### Tuning the transverse strain of TaVIn2O8 (Amm2) by strain along [010] under uniaxial stress

We seek the strain along [010] under uniaxial stress that brings the transverse strain of TaVIn2O8 (Amm2) to 0.60 %, within 0.10 %, using PBEsol calculations in VASP 6.6.1. Runs can be made only at -2.4, -1.2, +1.2 and +2.4 %.

The first run is at +2.4 % and gives -1.15 %. The value so far is too low. Since a crystal that is stretched in one direction usually shrinks across it, the next setting is -1.2 %, on the side this indicates. It gives 0.57 %. This is close enough to the target, and the search ends here after two runs.